Here the question is which of 10 crystals of space group C2/c has a bulk modulus of 96.2 GPa, within 2.0 GPa. To answer it, I calculate the bulk modulus with SevenNet-0 in SevenNet 0.13.0, one crystal at a time. From earlier calculations I already know the volume per atom of each candidate:

```
candidate	volume per atom (Å³)
TiVO4	10.57
Sr2TeO5	14.79
CuSi2SnO6	13.24
Li6Hf2Se7	21.55
SrZnSi2O6	12.13
Ba2TeO5	16.65
LaNbSe4	27.37
Li6Hf2S7	18.49
MgTiO3	11.90
Ca2TeO5	13.27
```

Earlier results on crystals of space group C2/c link a larger volume per atom to a lower bulk modulus in most cases, and I rely on that when picking candidates.

1. The first candidate is LaNbSe4. Its bulk modulus comes out as 46.9 GPa.
2. Too low, so the next candidate should have a smaller volume per atom. I pick Li6Hf2Se7, with 21.55 Å³, which gives 36.9 GPa.
3. Contrary to the rule of thumb, Li6Hf2Se7 takes the value further from the target. Evidently the volume per atom does not decide everything, and I continue. Since the value is too low, I choose a crystal with a smaller volume per atom, namely Ca2TeO5 at 13.27 Å³. Its result is 89.1 GPa.
4. If I draw a straight line through the last two results, the target falls at a volume per atom of about 12.14 Å³. The closest remaining candidate is SrZnSi2O6, at 12.13 Å³, and it yields 97.3 GPa.

With this crystal I have found the one with 96.2 GPa, after four runs in all.